# Finding the pressure at which BPO4 (I-4) reaches a target density

The density of BPO4 (I-4) is to reach 2.92 g/cm³, within 0.01 g/cm³, by a suitable choice of pressure. Calculations with PBEsol in VASP find it. Only the settings 0, 1.5, 3 and 4.5 GPa can be used for runs.

The first run, at 0 GPa, gives 2.74 g/cm³. With the value too low and given that pressure raises the density, the search moves to 3 GPa. Result: 2.89 g/cm³.

The last step pointed the right way but stopped short. At 4.5 GPa, further on, the result is 2.96 g/cm³. The search ends without a match: 3 GPa and 4.5 GPa are neighbouring settings whose results bracket 2.92 g/cm³, yet both miss the tolerance. Closest is 3 GPa (2.89 g/cm³). Linear interpolation places 2.92 g/cm³ at about 3.6 GPa.

All runs described above appear in the table below, in the sequence in which they were carried out.

| pressure (GPa) | density (g/cm³) |
|---|---|
| 0 | 2.74 |
| 3 | 2.89 |
| 4.5 | 2.96 |